# Reaching a target film height for HfTaSe2S2 (single layer) by adjusting the biaxial strain in its plane

We want the film height of HfTaSe2S2 (single layer) to equal 3.258 Å, within 0.007 Å. The setting we vary is the biaxial strain in its plane. Each run is an LDA calculation in GPAW 26.7.0. Only the following settings can be chosen for a run: 0, +1.2, +2.4 and +4.8 %.

Let us start with +4.8 %. The result is 3.152 Å. A result that is too low at the outermost setting leaves only one direction open. The subsequent run therefore used +1.2 %, for which the value was 3.255 Å. That is what we wanted. The target of 3.258 Å is reached within the tolerance, and the search ends after two runs.